**Searching sheets that contain bromine for a chosen band gap**

The question is which of 10 sheets that contain bromine has a band gap of 2.612 eV, within 0.200 eV. We calculate the band gap one candidate at a time, with LDA in VASP. The table below gives the mean nearest-neighbour distance of the candidates, as found in earlier calculations.

| candidate | mean nearest-neighbour distance (Å) |
|---|---|
| Mg4IBr7 | 2.656 |
| CrCoS2Br2 | 2.299 |
| TiPbBr6 | 2.542 |
| Cd2Br3Cl | 2.688 |
| Mg4I3Br5 | 2.698 |
| CoRhS2Br2 | 2.304 |
| CoWS2Br2 | 2.369 |
| CrSBr | 2.375 |
| CoSBr | 2.244 |
| Mg4I5Br3 | 2.743 |

For sheets that contain bromine, earlier results suggest that where the mean nearest-neighbour distance is larger, the band gap is mostly larger as well. That points us toward the next candidate.

First we calculate Mg4IBr7 and obtain 4.298 eV. Too high. The next candidate, CrSBr, has a smaller mean nearest-neighbour distance of 2.375 Å and gives 0.344 eV. From a linear estimate based on the last two results, the target lies at a mean nearest-neighbour distance of about 2.536 Å. The nearest remaining candidate, TiPbBr6 with 2.542 Å, gives 1.403 eV. After three runs, the search ends without a match. Going by the results so far and the rule we used to guide the search, the crystal we want should have a mean nearest-neighbour distance between 2.542 Å and 2.656 Å. None of the untried candidates lies in that interval. The closest result was that of TiPbBr6, at 1.403 eV.